At what biaxial strain in the (0001) plane is the in-plane stress of SiPbP2 (P3m1) −2.317 GPa, to within 0.200 GPa? We find out with PBE+D3(BJ) calculations in VASP. Runs are possible only at -1.6, -0.8, +0.8 and +1.6 %.

The first try uses +0.8 % and yields 1.009 GPa. With the value too high, the search turns to −1.6 %, because more stretching needs more tensile stress. The run gives −2.263 GPa. With this result inside the tolerance, the search ends. It takes two runs in all.